This section describes a search: at which biaxial strain in the (001) plane does the band gap of ScGaIn4N6 (C2/m) come to 0.68 eV, within 0.01 eV? The calculations were done with PBEsol, using VASP. The choice is limited to -2.4, -1.6, -0.8 and 0 %. Runs at other settings are not possible.

At 0 %, the first calculation gives 0.47 eV. Because the first run already sat at the end of the range and came out too low, every remaining setting lies on one side of it. We therefore continued with −1.6 % and obtained 0.64 eV. We moved in the right direction, but not far enough. The next run is at −2.4 %, further on, and gives 0.68 eV. Since this is within the tolerance, we stop here.

All runs from this section are summarised below, listed in the order in which they were done.

```
strain (%),band gap (eV)
0,0.47
-1.6,0.64
-2.4,0.68
```